## Selecting from crystals of space group C2/m by their formation energy

Among 11 crystals of space group C2/m, which one reaches a formation energy of −0.8492 eV/atom within 0.0900 eV/atom? The formation energy is calculated for a single candidate at a time, using LDA in SIESTA.

Earlier calculations provide the mean nearest-neighbour distance of every candidate. We collect them in the following table.

<table>
<tr><th>candidate</th><th>mean nearest-neighbour distance (Å)</th></tr>
<tr><td>ZnSiO3</td><td>1.7546</td></tr>
<tr><td>NbNO</td><td>1.9322</td></tr>
<tr><td>TaWSe2S2</td><td>2.4638</td></tr>
<tr><td>Sc2Si2O7</td><td>1.7038</td></tr>
<tr><td>YAl2InN4</td><td>2.1116</td></tr>
<tr><td>Ta6WSi7</td><td>2.4807</td></tr>
<tr><td>Sn4Te3Se</td><td>3.0471</td></tr>
<tr><td>ZnSnO3</td><td>1.9639</td></tr>
<tr><td>Mg2Ge3</td><td>2.8488</td></tr>
<tr><td>Ge4TeSeS2</td><td>2.7325</td></tr>
<tr><td>ZnGeO3</td><td>1.8753</td></tr>
</table>

Among crystals of space group C2/m, a larger mean nearest-neighbour distance has mostly gone together with a higher formation energy in earlier results. This helps us decide which candidate to try.

Our first choice is Mg2Ge3. Its formation energy is −0.0268 eV/atom. Too high, so we move to a smaller mean nearest-neighbour distance and try Ta6WSi7 (2.4807 Å). Its result is −0.1533 eV/atom. That is too high, so next comes a crystal with a smaller mean nearest-neighbour distance: YAl2InN4, whose mean nearest-neighbour distance is 2.1116 Å. It gives −1.3843 eV/atom. Too low, so we move to a larger mean nearest-neighbour distance and try TaWSe2S2 (2.4638 Å). Its result is −0.7915 eV/atom. This crystal meets the target of −0.8492 eV/atom within the tolerance, which ends the search after four runs.